**Looking through crystals that contain titanium for a crystal of the right maximum atomic spin moment**

Here the search is over 9 crystals that contain titanium for a maximum atomic spin moment of 1.12 μB, allowing 0.07 μB. The calculations are done one at a time with BEEF-vdW in VASP.

Here is the mean nearest-neighbour distance for each candidate, taken from earlier calculations:

```
candidate,mean nearest-neighbour distance (Å)
Ti3Cu4 (I4/mmm),2.61
TiAlCu (Imma),2.63
TiCu3 (Cu3Au type),2.69
TiNiO3 (R-3),1.92
Ti3CrN4 (Pm-3m),2.12
TiCr3N4 (Pm-3m),2.10
TiCrN2 (P4/mmm),2.10
Ti2MnCoSb2 (R3m),2.57
Ti3Co4 (I4/mmm),2.54
```

In crystals that contain titanium, the mean nearest-neighbour distance and maximum atomic spin moment have tended to move in opposite directions in earlier results: a larger mean nearest-neighbour distance mostly means a smaller maximum atomic spin moment. That guides the search.

First up is TiCrN2, and its maximum atomic spin moment is 2.47 μB. That is too high, so the next candidate should have a larger mean nearest-neighbour distance: Ti3Cu4, with 2.61 Å. It gives 0.34 μB. That falls short, so the next candidate is Ti3CrN4, with a smaller mean nearest-neighbour distance of 2.12 Å. Its result is 2.36 μB. Too high, so the next choice is Ti2MnCoSb2, whose mean nearest-neighbour distance is larger at 2.57 Å. The result is 2.04 μB. After four runs, the search ends without a match. Going by the results so far and the rule that guided the search, the crystal we want should have a mean nearest-neighbour distance between 2.57 Å and 2.61 Å, but none of the candidates left untried falls in that range. The closest result was that of Ti3Cu4, at 0.34 μB.